Using strain along [0001] under uniaxial stress to adjust the volume per atom of GeSnTeSe (R3m)

The goal is a volume per atom of 28.544 Å³ for GeSnTeSe (R3m), with a tolerance of 0.030 Å³. We vary the strain along [0001] under uniaxial stress and calculate each case with PBE in the unnamed code. The choice is restricted. Runs are possible at 0, +1, +2 and +3 %, and not at values in between.

Our first run is at 0 %. It yields 28.381 Å³. Here the result is too low. Since stretching a crystal usually gives it more volume, we can tell where to look rather than guess. The next run uses +2 %, and it yields 28.719 Å³. A linear estimate from the last two runs puts the target at about +1.0 %. The closest setting we can use is +1 %, and it gives 28.550 Å³. That is close enough to 28.544 Å³, and we can stop here.